Here the question is which of 9 crystals of space group P2_1/m reaches a formation energy of -2.28 eV/atom, give or take 0.10 eV/atom. The formation energy is computed for one candidate at a time, with r2SCAN in the unnamed plane-wave code. The mean nearest-neighbour distance of each candidate is known from earlier calculations and is listed in the table below.

```
candidate,mean nearest-neighbour distance (Å)
Y2Si2O7,1.7248
La2Si2O7,1.7582
Zr2N2O,2.0816
HfTaSi2,2.5318
HfSnS4,2.5394
Sc2Si2O7,1.6909
Pt2SiGe,2.4368
Zr2HfN3,2.2538
Ti2CuRu,2.4973
```

Earlier results for crystals of space group P2_1/m show that those with a larger mean nearest-neighbour distance mostly have a higher formation energy, and we use this to guide the choice.

First, Ti2CuRu is calculated, with a result of -0.23 eV/atom. Since the result is above the target, the next candidate should have a smaller mean nearest-neighbour distance. We choose Zr2N2O (2.0816 Å), which gives -2.31 eV/atom. This crystal meets the target within the tolerance, and no further candidates need to be checked.